To identify, among 12 crystals that contain titanium, a crystal with a maximum zone-centre phonon frequency without LO shift of 266.2 cm⁻¹ to within 10.0 cm⁻¹, PET-OMat-S calculations in UPET 0.3.1 are carried out for one candidate after another. The table below gives the mean atomic mass of each candidate, which is known in advance.

<table>
<tr><th>candidate</th><th>mean atomic mass (u)</th></tr>
<tr><td>Ti3Cr3Al2C4 (P3m1)</td><td>33.47</td></tr>
<tr><td>LaTi2SbO6 (R3)</td><td>45.24</td></tr>
<tr><td>TiNi6Si4 (P-6m2)</td><td>46.58</td></tr>
<tr><td>CsLaTi2Se6 (P-6m2)</td><td>84.14</td></tr>
<tr><td>TiTaMo4 (Amm2)</td><td>102.10</td></tr>
<tr><td>ZrHfTiN3 (I4mm)</td><td>59.93</td></tr>
<tr><td>Ti2NbVSi4 (Pmm2)</td><td>43.99</td></tr>
<tr><td>Ti5NiGeSn (Amm2)</td><td>61.17</td></tr>
<tr><td>ZrTiMoC (P-6m2)</td><td>61.76</td></tr>
<tr><td>ZrTi2WSi4 (Pmmm)</td><td>60.39</td></tr>
<tr><td>TiCo2NiSi2 (Pmc2_1)</td><td>46.77</td></tr>
<tr><td>Ti3Co3Si2Ge (P-6)</td><td>49.91</td></tr>
</table>

Earlier results for crystals that contain titanium show that those with a higher mean atomic mass mostly have a lower maximum zone-centre phonon frequency without LO shift, and this guides the choice of candidate. The first candidate is TiCo2NiSi2, whose maximum zone-centre phonon frequency without LO shift comes out at 415.6 cm⁻¹. To lower the result, a candidate with a higher mean atomic mass is needed, and ZrTiMoC (61.76 u) is calculated next, giving 584.7 cm⁻¹. Contrary to the rule of thumb, ZrTiMoC has moved away from the target, and so the mean atomic mass cannot be the only factor. We carry on with the remaining candidates. As the result exceeds the target, the next candidate should have a higher mean atomic mass. TiTaMo4, with 102.10 u, yields 267.3 cm⁻¹. The result agrees with the target of 266.2 cm⁻¹ to within the tolerance, so this crystal is the one required.